We seek the pressure at which LiCl (rock salt) has a heat capacity at 300 K of 23.5 J/(K·mol of atoms). A deviation of 0.1 J/(K·mol of atoms) is accepted. The heat capacity at 300 K is calculated with PBEsol, using VASP. Runs are possible at 0, 2.5, 5 and 7.5 GPa, and at no other setting.

At 0 GPa, the starting point, the value is 24.5 J/(K·mol of atoms). The value from the first run is too high. That run used the outermost setting, so nothing lies further in that direction. We therefore turn to 2.5 GPa, and obtain 23.5 J/(K·mol of atoms). The result is close enough to 23.5 J/(K·mol of atoms). The search is complete after two runs.